The mean nearest-neighbour distance of Ga4Te2SeS (P3m1) is to be brought to 2.4760 Å, within 0.0020 Å, by choosing the biaxial strain in the (0001) plane. Calculations use PBE+D3(BJ) in the unnamed code. Only the settings -2.4, -1.2, 0, +1.2 and +2.4 % are available for calculation.

The search starts at +1.2 %, which gives 2.5040 Å.

The search has so far given a value that is too high. We used the fact that stretching a crystal usually moves its atoms apart to choose the next setting. That setting is -1.2 %. The result is 2.4854 Å.

A linear estimate from the last two runs places the target near -2.4 %. The run at -2.4 %, the nearest available setting, gives 2.4764 Å.

The deviation from 2.4760 Å is within the tolerance. In total, the search took three runs.